This study seeks the share of Ni replaced by Pd that brings the lattice parameter a of ScNiSb (half-Heusler) to 6.0403 Å, within 0.0100 Å, by means of PET-OMAD-S calculations with UPET. The set of settings at which runs were possible comprises 0, 25, 50, 75 and 100 % and no others.

We begin at 25 %, which gives 6.1056 Å. Because the value is too high and one run alone does not reveal which way to proceed, a second calculation at 0 % is carried out. It returns 6.0358 Å. This value lies within the tolerance, and the search therefore ends after two runs.